**Setting the change in volume per atom of Al5InAs3N3 (P3m1) by pressure**

Using VASP 6.6.1 at the PBE+D3(BJ) level, we searched for the pressure giving Al5InAs3N3 (P3m1) a change in volume per atom of -6.7 %, within 0.3 %. The settings open to us are limited to 2, 4, 6 and 8 GPa.

Starting at 4 GPa, we obtain -4.7 %. That is too high, and one run does not show which way to go, so we tried 8 GPa next, which gives -9.0 %. A straight line through the last two runs reaches the target at about 5.9 GPa. The nearest available setting is 6 GPa, which gives -6.8 %. That is within the tolerance of the target, so the search stops here.